Target: a Fermi velocity of 2.74 ×10⁵ m/s, within 0.20 ×10⁵ m/s. Candidates: 10 crystals that contain silicon. Method: LDA in VASP, one candidate per run.

From earlier calculations, the volume per atom is known for each candidate. The values are:

| candidate | structure | volume per atom (Å³) |
|---|---|---|
| TiTaSi2 | Cmmm | 14.6 |
| ZnSiAs2 | P3m1 | 21.1 |
| GaSi | zinc blende | 21.2 |
| CoNiSiGe | P4mm | 11.6 |
| CoSi | CsCl type | 10.2 |
| SiSn | rock salt | 21.6 |
| PtSiC | half-Heusler | 13.2 |
| NbWSiC | Pmm2 | 13.2 |
| VSi2 | I4/mmm | 12.3 |
| TaWSiC | R3m | 13.2 |

The search is guided by earlier results for crystals that contain silicon, in which a larger volume per atom mostly came with a higher Fermi velocity.

The calculation for TaWSiC comes first and yields 4.29 ×10⁵ m/s. This is too high, so the next candidate has a smaller volume per atom: CoSi, with 10.2 Å³. It gives 2.72 ×10⁵ m/s. This matches 2.74 ×10⁵ m/s within the tolerance. The search ends here.